Which of these 8 films with (11-20) faces that contain phosphorus has an ionisation energy of 5.76 eV, give or take 0.09 eV? We go through them one by one, computing the ionisation energy with PBE0@PBE in GPAW. Before any of this, the structures had been relaxed with a different method, r2SCAN.

To start with, this is the band gap of each candidate from earlier calculations:

| candidate | crystal structure | film | band gap (eV) |
|---|---|---|---|
| Al2InBP4(11-20) | P3m1 | 9.4 Å | 2.4 |
| In2AsP(11-20) | P3m1 | 6.3 Å | 2.4 |
| CaCd2P2(11-20) | P-3m1 | 4.3 Å | 2.4 |
| NaSnP(11-20) | P6_3mc | 5.9 Å | 2.1 |
| Al2SbP(11-20) | R3m | 8.3 Å | 2.2 |
| Ba2TlPCl2(11-20) | P-6m2 | 4.4 Å | 1.8 |
| K4HgP2(11-20) | R-3m | 8.4 Å | 1.6 |
| GaInP2(11-20) | R3m | 6.0 Å | 1.9 |

Earlier results for films with (11-20) faces that contain phosphorus show that a larger band gap mostly goes with a higher ionisation energy, and we use that to pick the next candidate. Beginning with K4HgP2(11-20), we get an ionisation energy of 3.60 eV. The value is too low. The next choice is therefore Al2SbP(11-20), which has a larger band gap of 2.2 eV, and its result is 5.81 eV. That settles it: this crystal is the one we were looking for.